## PbTiO3 (P4mm): solving for the pressure that yields a given minimum direct gap

Goal of this workflow: a minimum direct gap of 1.76 eV (within 0.02 eV) for PbTiO3 (P4mm), reached by adjusting the pressure. Each run is a PBEsol calculation in SIESTA 5.4.2. The settings available for a run are 0, 2.5, 5, 7.5 and 10 GPa, and nothing in between.

We start at 0 GPa and get 1.88 eV.

With the first run at the end of the range already too high, every remaining candidate lies on one side. The workflow picks 2.5 GPa and obtains 1.75 eV.

Since the value is within the tolerance, the workflow stops at this point.

For exactly 1.76 eV, interpolation between the runs gives a setting of roughly 2.31 GPa.